We want the biaxial strain in the (10-10) plane at which Ca2TeSe (R-3m) has a density of 4.293 g/cm³, give or take 0.009 g/cm³. I used PET-OMAD-S in UPET to find it. At the moment the only settings I can compute are -3, -2, -1 and 0 %.

At 0 %, the first result is 4.236 g/cm³. The current value is too low. The relevant fact here is that stretching a crystal usually lowers its density. Following it, the next setting is -2 %. That run gives 4.350 g/cm³. A linear estimate through the last two runs points to about -1.0 %. -1 % is the nearest setting available, and it gives 4.293 g/cm³. This hits the target: -1 % gives 4.293 g/cm³.